Problem: find one of 13 crystals of space group P3m1 with a formation energy of -0.835 eV/atom, allowing 0.050 eV/atom. Calculations use MACE-MPA-0 in MACE, one candidate at a time.

The mean atomic mass is already known for each candidate:

```
candidate,mean atomic mass (u)
YGaBi2,144.1
TaNbWC3,82.3
ZrHfSnO6,53.8
Ti2MnCN2,31.8
TiTa2NbCo8,81.2
AlSbAsN,59.4
Zn6TeSe4S,72.3
Nb3VC2,58.9
HfV5CN5,42.9
NaLiS2,23.5
Al5GaN6,24.1
GaIn2N3,56.9
CdSiCO,42.1
```

The choice is guided by a trend seen in earlier results for crystals of space group P3m1: a higher mean atomic mass mostly comes with a higher formation energy. Start with GaIn2N3. The result is -0.096 eV/atom. The result exceeds the target. We therefore choose NaLiS2, whose mean atomic mass is lower (23.5 u), and obtain -0.860 eV/atom. The result meets the target of -0.835 eV/atom, so this is the crystal that was looked for.